This section seeks, among 12 sheets that contain sulfur, a crystal whose electron affinity equals 3.73 eV to within 0.07 eV, with each candidate calculated in turn using HSE06@PBE as implemented in GPAW 26.7.0. The geometries were not relaxed anew here, but taken from an earlier relaxation with PBEsol. Previous calculations supply the band gap of all candidates considered here, which are listed in the following table.

```
candidate    band gap (eV)
MoS3                  1.16
Hf2SeS3               1.65
ZrHf2Se2S4            1.63
Zr2Hf2Se3S5           1.56
HfSn2S6               2.00
MgAl2S4               3.18
BiPS3                 1.45
PbPS3                 2.87
BiSb3Se2S4            1.26
WMo3S8                2.31
HfSn3Se6S2            0.94
BiSb3Te4SeS           1.08
```

The choice of candidates is guided by earlier results for sheets that contain sulfur, in which the electron affinity is mostly smaller where the band gap is larger.

The first candidate is BiPS3, and its electron affinity is calculated to be 4.56 eV.

With the value too high, the next choice is WMo3S8, which has a larger band gap of 2.31 eV and gives 3.69 eV.

It follows that this is the crystal being looked for, found after two runs.